We look for the share of In replaced by B that brings the Debye temperature of InAs (zinc blende) to 308 K, to within 10 K, with PET-OMAD-S calculations run in UPET 0.3.1. Runs can be done only at 0, 25, 50, 75 and 100 %.

The run at 0 % comes first and returns 237 K. The first run used an end setting of the range and its result was too low, so only settings on one side remain. The next is 50 %, which gives 307 K. That meets the target 308 K within the tolerance. Search complete after two runs.